The question is at which biaxial strain in the (0001) plane the mean nearest-neighbour distance of LaAuGe (P6_3mc) reaches 2.830 Å, within 0.003 Å. Calculations with PBE in SIESTA 5.4.2 answer it. Runs are available only at -1.5, -0.75, 0, +0.75 and +1.5 %.

The first run, at 0 %, gives 2.836 Å. The last result was too high. The next setting was chosen on the side indicated by a known effect. That effect is that stretching a crystal usually moves its atoms apart. With -1.5 %, the value is 2.808 Å. The runs at -1.5 % and 0 % lie on either side of the target. The next setting, -0.75 %, lies between them. The result is 2.821 Å. No available setting reaches 2.830 Å within the tolerance. The bracketing neighbours are -0.75 % and 0 %. The closest result is 2.836 Å, from 0 %. A straight line through both results crosses the target at roughly -0.30 %.

The table below lists all runs described above, in the order in which they were made.

```
strain (%)	mean nearest-neighbour distance (Å)
0	2.836
-1.5	2.808
-0.75	2.821
```